To find the thickness of a film with (10-10) faces that gives ZrSiC2 (P6_3mc) a mean nearest-neighbour distance of 1.947 Å (within 0.002 Å), I ran a series of PET-OMat-S calculations in UPET. Only the following settings can be run: 5.7, 8.5, 11.4 and 14.2 Å.

I started at 5.7 Å, which gives 1.913 Å. At an end of the range, the first value was too low. There is nothing further out to try, so the search steps inward to 11.4 Å, where the value is 1.948 Å. This result is close enough to 1.947 Å, and the search ends after two runs.